Finding the share of Ba replaced by Sr that gives Ba2In2O5 (Ima2) a chosen formation energy

For Ba2In2O5 (Ima2), I searched for the share of Ba replaced by Sr that gives a formation energy of −2.2130 eV/atom within 0.0009 eV/atom, using calculations with PBE in SIESTA 5.4.2. My calculations are limited to the settings 0, 25, 50, 75 and 100 %.

I started at 75 % and got −2.2334 eV/atom.

With the value too low and only one point so far, I needed a second run to see the trend. At 25 % I got −2.2135 eV/atom.

That is close enough to the target of −2.2130 eV/atom, and the search ended after two runs.